Which strain along [0001] under uniaxial stress brings the band gap of Zn4SeS3 (P3m1) to 1.68 eV, within 0.01 eV? The answer is sought with PBE in PySCF 2.15.1. All structures were taken after a relaxation with LDA. Calculations are available only at the following settings: -1, 0, +1 and +2 %.

Starting at 0 %, the run gives 1.83 eV. Since the result is too high and one run cannot tell the direction, a second run follows at −1 %. It gives 1.89 eV. Drawing a straight line through the last two results puts the target near +2.5 %. At the nearest setting, +2 %, the result is 1.68 eV. The result is close enough to the target of 1.68 eV, and the search stops here.